This record addresses the following question: which of 8 crystals that contain lanthanum has a maximum zone-centre phonon frequency without LO shift of 372.63 cm⁻¹, within 10.00 cm⁻¹? The maximum zone-centre phonon frequency without LO shift is calculated for one candidate at a time with RPBE in SIESTA 5.4.2. The table below lists, for each candidate, the mean nearest-neighbour distance obtained in earlier calculations.

| candidate | structure | mean nearest-neighbour distance (Å) |
|---|---|---|
| LaP | rock salt | 3.0533 |
| Ba2LaNbO6 | Fm-3m | 2.2806 |
| LaAl4 | I4/mmm | 2.7710 |
| CsLaNF | R3m | 2.7217 |
| LiLa2Rh2 | P4/mbm | 2.9581 |
| Cs2LaTlCl6 | Fm-3m | 3.1109 |
| La2SO2 | P-3m1 | 2.5728 |
| LaSc3O6 | R3 | 2.1234 |

In earlier results for crystals that contain lanthanum, the maximum zone-centre phonon frequency without LO shift was mostly lower when the mean nearest-neighbour distance was larger. This tendency is used to select among the candidates.

The first calculation, for LiLa2Rh2, yields 301.75 cm⁻¹. Too low, so the search moves to a smaller mean nearest-neighbour distance. CsLaNF, with 2.7217 Å, gives 397.52 cm⁻¹. A straight line through the last two results puts the target at a mean nearest-neighbour distance of about 2.7831 Å. Of the remaining candidates, LaAl4 comes nearest (2.7710 Å) and gives 366.56 cm⁻¹. The result is close enough to 372.63 cm⁻¹, so this is the crystal that was looked for. The search took three runs.